We search for the thickness of a film with (001) faces that brings the work function of SrSi (Cmcm) to 2.994 eV within 0.005 eV, using PBEsol in VASP. Before these calculations, we relax the crystal structures with PBE. Runs are available at 6.1, 8.1, 10.1 and 12.2 Å and at no other setting.

The first run, at 6.1 Å, gives 3.046 eV. The opening run at the edge of the range returns a value above the target. That leaves settings on one side only, and 10.1 Å comes next, with a result of 2.983 eV. The target lies between the results at 6.1 Å and 10.1 Å, so we run at 8.1 Å, between them. It gives 2.995 eV. The result lies within the tolerance, which ends the search after three runs.

The table that follows summarizes the runs above, ordered as we make them.

| thickness (Å) | work function (eV) |
|---|---|
| 6.1 | 3.046 |
| 10.1 | 2.983 |
| 8.1 | 2.995 |